Using HSE06 in VASP, we will calculate the band gap of 11 crystals of space group Amm2 that contain oxygen one by one until we find one at 1.52 eV, allowing a deviation of 0.10 eV. From earlier calculations we already know the mean nearest-neighbour distance of each candidate. The table lists them.

| candidate | mean nearest-neighbour distance (Å) |
|---|---|
| Li8ZrSnO8 | 1.947 |
| ZnSnO3 | 1.961 |
| Ca8Bi3PO2 | 2.654 |
| Ba3PbO4 | 2.505 |
| Li8GeSnO8 | 1.883 |
| Al3InO4 | 1.932 |
| ZnGeO3 | 1.795 |
| Ba3SnO4 | 2.418 |
| Li8SiSnO8 | 1.843 |
| Li8SnPbO8 | 1.950 |
| Ca8Bi3SbO2 | 2.718 |

Among crystals of space group Amm2 that contain oxygen, those with a larger mean nearest-neighbour distance have mostly shown a smaller band gap in earlier results. That rule guides the choice here.

First on the list is Li8SnPbO8, which gives a band gap of 3.58 eV.

The value lies above the target. A crystal with a larger mean nearest-neighbour distance is therefore next: Ba3PbO4, whose mean nearest-neighbour distance is 2.505 Å. It gives 2.73 eV.

Because the result is too high, we choose Ca8Bi3SbO2, whose mean nearest-neighbour distance of 2.718 Å is larger. Its result is 1.52 eV.

That value is close enough to the target of 1.52 eV, and this crystal is the one the search was after. It took three runs.